# Looking through crystals of four elements for the target mean nearest-neighbour distance

This search covers 13 crystals of four elements. The aim is a mean nearest-neighbour distance of 2.0333 Å, within 0.0400 Å, calculated with PBE in the unnamed code, one crystal after another. Known beforehand for all candidates, the mean atomic mass is:

```
candidate   structure  mean atomic mass (u)
ScGaAu2Se4      P-3m1                103.06
Eu2MnCrSb4       Imm2                112.24
Mg2SiSnN4          Pm                 31.43
Y2AlGaN4         P3m1                 41.32
InBSbN           P3m1                 65.35
TiNbInC        P6_3mc                 66.90
GaInSbP          P3m1                 84.32
In4CdAs4S         R3m                 90.34
Sc2Zn2CdO6        R3m                 39.01
CsLiTa2O6       Fm-3m                 59.77
Li2Mn3CoO8       R-3m                 26.12
Cd3Pb3Te5S       Pmmm                135.74
LaYV2O6        P4/mmm                 42.57
```

For crystals of four elements, earlier results link a higher mean atomic mass to a larger mean nearest-neighbour distance in most cases. That guides which candidate comes next.

1. Cd3Pb3Te5S goes first, with a mean nearest-neighbour distance of 3.0705 Å.
2. The result lies above the target. Next is LaYV2O6, whose mean atomic mass is lower (42.57 u), and it yields 2.0791 Å.
3. We fit a straight line to the last two results and find a mean atomic mass of about 38.27 u. Among the rest, Sc2Zn2CdO6 (39.01 u) is nearest. It gives 2.0368 Å.

This is the crystal we want, and the search ends.